I searched 8 crystals that contain mercury for a minimum direct gap of 1.29 eV, with a tolerance of 0.03 eV, calculating one candidate at a time with G0W0@PBE in VASP 6.6.1. I took the crystal structures from an earlier relaxation with PBEsol and did not relax them again. The mean atomic mass is already known for every candidate, as listed below.

| candidate | mean atomic mass (u) |
|---|---|
| Zn3HgSe2S2 (P3m1) | 77.35 |
| Zn2HgSeS2 (P3m1) | 79.07 |
| MgCdHgSe3 (P3m1) | 95.70 |
| Na4HgP2 (R-3m) | 50.64 |
| MgCdHgS3 (P3m1) | 72.25 |
| MgCdHgTe3 (P3m1) | 120.02 |
| ZnBeHgTe3 (P3m1) | 109.63 |
| HgPbS2 (P-4m2) | 117.98 |

For crystals that contain mercury, earlier results show that those with a higher mean atomic mass mostly have a smaller minimum direct gap, so I used that to guide the choice. For MgCdHgS3, my first candidate, the minimum direct gap is 1.34 eV. With the value too high, the next candidate is Zn3HgSe2S2, with a higher mean atomic mass (77.35 u). It yields 1.47 eV. That result for Zn3HgSe2S2 goes against the trend, so the mean atomic mass alone doesn't decide it. I continued from this point. Since the value is too high, the next choice is MgCdHgSe3, whose mean atomic mass is higher at 95.70 u. The result is 0.76 eV. The straight line through the last two points hits the target around a mean atomic mass of 82.00 u. Zn2HgSeS2 is closest among the rest, with 79.07 u, and gives 1.28 eV. So this crystal is the answer, after four runs.